**Which of the crystals that contain tungsten has the wanted minimum direct gap?**

In this exercise we search among 15 crystals that contain tungsten for one whose minimum direct gap is 1.382 eV within 0.050 eV. Each candidate is calculated in turn with HSE06 in the unnamed code. The crystal structures used here had been relaxed beforehand with another method, PBE+D3(BJ). The table below gives the mean atomic mass of each candidate, which is known in advance.

\begin{tabular}{lr}
\hline
candidate & mean atomic mass (u) \\
\hline
WMoS4 (P-6m2) & 68.0 \\
W2Se3S (P3m1) & 106.1 \\
WS2 (P6\_3/mmc) & 82.7 \\
WSeS (P-3m1) & 98.3 \\
WTeS (Cm) & 114.5 \\
W2Mo2Se5S3 (P3m1) & 87.6 \\
WMoSe2S2 (P3m1) & 83.6 \\
W2Te3Se (P3m1) & 138.2 \\
WMoO4 (P-6m2) & 57.3 \\
WMoSe3S (Cm) & 91.5 \\
WMoS4 (C2/m) & 68.0 \\
WSe2 (P6\_3/mmc) & 113.9 \\
W2Te3Se (P-3m1) & 138.2 \\
WSeS (P-6m2) & 98.3 \\
WMoTe4 (P-6m2) & 131.7 \\
\hline
\end{tabular}

For crystals that contain tungsten, earlier results indicate that mean atomic mass and minimum direct gap mostly run against each other. A higher mean atomic mass tends to mean a smaller value of minimum direct gap, and we let this steer the search.

For WMoO4, our first candidate, the result is 2.030 eV.

The value lies above the target, so the next candidate should have a higher mean atomic mass. We take WSeS (P-3m1), with 98.3 u, and obtain 2.241 eV.

This time the rule of thumb fails: WSeS (P-3m1) lies further from the target than before, so the mean atomic mass cannot be all that counts. The search continues. Since the result is too high, we choose W2Te3Se (P3m1), whose mean atomic mass of 138.2 u is higher. The calculation gives 1.364 eV.

We have therefore found the crystal we were looking for, after three runs in total.